Matching a target density within a set of crystals of space group P6_3mc

The task is to find, among 10 crystals of space group P6_3mc, a crystal whose density is 6.678 g/cm³ within 0.200 g/cm³. We use r2SCAN+rVV10 in the unnamed plane-wave code and calculate one candidate after the other.

The table below lists the mean atomic mass of each candidate, which is already known.

```
candidate  mean atomic mass (u)
SnSiO4                       35
GaS                          51
GaInS2                       62
TiSiO4                       23
CdI2                        122
ZnPbS2                       84
GaSe                         74
GaInTe2                     110
NiO2                         30
HfNiGe                      103
```

To choose the next candidate, we use a trend seen in earlier results for crystals of space group P6_3mc: those with a higher mean atomic mass mostly have a higher density.

1. Our first run is for GaInS2, which gives 4.319 g/cm³.
2. The result is below the target. We therefore pick a crystal with a higher mean atomic mass, HfNiGe (103 u), and get 11.180 g/cm³.
3. A linear estimate gives a mean atomic mass of about 76 u for the target. The nearest remaining candidate is GaSe (74 u), which gives 5.027 g/cm³.
4. The last two results, joined by a straight line, point to a mean atomic mass of about 82 u. Among those left, ZnPbS2 is closest at 84 u. It gives 5.899 g/cm³.

The search ends here without a hit. The rule that guided it, combined with what we computed, points to a mean atomic mass somewhere from 84 u to 103 u. There is no untried candidate in that interval, so we stop. For the record, the closest result was the one for ZnPbS2, at 5.899 g/cm³.